This search goes through 9 lutetium-doped crystals that contain oxygen one at a time, calculating the change in volume per atom with MACE-MPA-0 in MACE 0.3.16, until one reaches 1.413 % within 0.200 %. Previous calculations provide the distance to the site's neighbours for every candidate, listed below.

| candidate | crystal structure | defect | mean distance to neighbours (Å) |
|---|---|---|---|
| HfO2 | P4_2/nmc | Lu-doped, cell of 24 atoms | 2.217 |
| In2O3 | R-3c | Lu-doped, cell of 30 atoms | 2.228 |
| SrCu2O2 | I4_1/amd | Lu-doped, cell of 30 atoms | 2.294 |
| ZrSiO4 | I4_1/amd | Lu-doped, cell of 48 atoms | 2.294 |
| MgO2 | Pa-3 | Lu-doped, cell of 48 atoms | 2.205 |
| TiO2 | I4_1/amd | Lu-doped, cell of 30 atoms | 2.146 |
| CaCdC2O6 | R-3 | Lu-doped, cell of 40 atoms | 2.232 |
| Al2O3 | R-3c | Lu-doped, cell of 40 atoms | 2.137 |
| SrTiO3 | cubic perovskite | Lu-doped, cell of 40 atoms | 2.681 |

Going by earlier results for lutetium-doped crystals that contain oxygen, candidates with a larger distance to the site's neighbours should mostly have a smaller change in volume per atom, so the choice is made on that basis.

First up is Lu-doped SrTiO3: its change in volume per atom comes out at -0.955 %.

Too low. A smaller distance to the site's neighbours should help, so Lu-doped SrCu2O2 (2.294 Å) comes next, giving -2.125 %.

The rule of thumb fails for Lu-doped SrCu2O2, whose result moved away from the target. Clearly the distance to the site's neighbours is not the whole story, and the search continues. Since the value falls short, we chose Lu-doped Al2O3, with a smaller distance to the site's neighbours of 2.137 Å, and obtained 3.299 %.

Linearly, the target should lie at a distance to the site's neighbours of about 2.192 Å. The nearest remaining crystal is Lu-doped MgO2 (2.205 Å), which gives 1.403 %.

This meets the target of 1.413 %, so it is the crystal in question.